# Screening crystals that contain nitrogen for a given density

We search 11 crystals that contain nitrogen for a density of 8.94 g/cm³, within 0.20 g/cm³, calculating one candidate at a time with PBEsol in VASP.

The candidates and their known mean atomic masses are as follows.

| candidate | mean atomic mass (u) |
|---|---|
| V3Ga2N (P4_132) | 51.0 |
| Ti2Cr2CN3 (Cmmm) | 31.7 |
| YIn3N4 (P2_1/m) | 61.2 |
| Ti4VC2N3 (R3m) | 30.8 |
| TiVCN (R3m) | 31.2 |
| ZrNbN2 (P-6) | 53.0 |
| Sc2AlIn3N6 (P31m) | 45.4 |
| AlB2N3 (Cmc2_1) | 15.1 |
| TaVCN (P-6m2) | 64.5 |
| TaNb5N10 (Cm) | 49.1 |
| Hf2MoCN2 (P3m1) | 82.2 |

Previous work on crystals that contain nitrogen shows that their mean atomic masses and densities mostly increase together, which guides the selection. For Ti2Cr2CN3, calculated first, the result is 5.92 g/cm³. This is too low, so a crystal with a higher mean atomic mass is next: ZrNbN2, with 53.0 u. It gives 7.38 g/cm³. The last two results, joined by a straight line, reach the target at a mean atomic mass of about 75.8 u. Next comes Hf2MoCN2, the closest left at 82.2 u, which gives 12.30 g/cm³. A straight line through the last two results puts the target at a mean atomic mass of about 62.3 u. Of the remaining candidates, YIn3N4 comes nearest, with 61.2 u, and it gives 7.82 g/cm³. Based on a straight line through the last two values, the target lies at a mean atomic mass of approximately 66.5 u. The closest candidate not yet calculated is TaVCN, at 64.5 u, and its result is 9.38 g/cm³. No crystal meeting the condition was found in five runs. Taken together with the guiding rule, the results narrow the wanted mean atomic mass to the interval between 61.2 u and 64.5 u. The untried candidates all lie outside it, so the search ends. The closest value obtained was 9.38 g/cm³, for TaVCN.